### Finding the pressure that gives Sr2HfTiO6 (P4/mmm) a chosen lattice parameter c

Our question concerns Sr2HfTiO6 (P4/mmm): which pressure yields a lattice parameter c of 7.95 Å within 0.01 Å? We proceed by running r2SCAN calculations in VASP 6.6.1. Since calculations could be done at 0, 3, 6 and 12 GPa only, the question must be answered among these values.

The search opens with a run at 0 GPa, which gives 7.99 Å. Because pressure usually shortens the lattice parameters and the current value is too high, the search moves to 6 GPa. The result there is 7.91 Å. From a straight line through the two latest points, the target should lie at roughly 3.0 GPa. A run at 3 GPa, the nearest setting to this, yields 7.95 Å. This is within the tolerance, so the search ends here.